Selecting among indium-doped crystals by their change in volume per atom

Our target is a change in volume per atom of 2.279 %, within 0.100 %, among 12 indium-doped crystals. Candidates are calculated one at a time with MACE-MPA-0 in MACE 0.3.16. The distance to the site's neighbours of each candidate is known from earlier calculations and is listed below.

\begin{tabular}{lrrr}
\hline
candidate & crystal structure & defect & mean distance to neighbours (Å) \\
\hline
HfTi3O8 & C222 & In-doped, cell of 36 atoms & 2.147 \\
ZrTiPb2O6 & P4mm & In-doped, cell of 40 atoms & 2.303 \\
ZrO2 & P2\_1/c & In-doped, cell of 48 atoms & 2.270 \\
TiIrO4 & P-42\_1m & In-doped, cell of 24 atoms & 2.144 \\
MgSiN2 & P3m1 & In-doped, cell of 36 atoms & 2.101 \\
BaZnSbF & P4/nmm & In-doped, cell of 32 atoms & 2.899 \\
SiGe3Sn2 & P3m1 & In-doped, cell of 36 atoms & 2.784 \\
NaTi2BiO6 & R3 & In-doped, cell of 40 atoms & 2.113 \\
YAl3B4O12 & R32 & In-doped, cell of 40 atoms & 2.131 \\
W2MoSi5Ge & Cm & In-doped, cell of 36 atoms & 2.716 \\
BaNi2As2O8 & R-3 & In-doped, cell of 52 atoms & 2.157 \\
CaRuPb2O6 & R-3 & In-doped, cell of 30 atoms & 2.278 \\
\hline
\end{tabular}

In earlier results for indium-doped crystals, candidates with a larger distance to the site's neighbours mostly had a smaller change in volume per atom, so we let the distance to the site's neighbours steer the search.

For In-doped ZrO2, the first candidate, we obtain 0.913 %. This is too low, so we turn to a crystal with a smaller distance to the site's neighbours: In-doped MgSiN2, whose distance to the site's neighbours is 2.101 Å. It gives 2.224 %. That result lies within the tolerance, which makes this crystal the one sought. The search took two runs in total.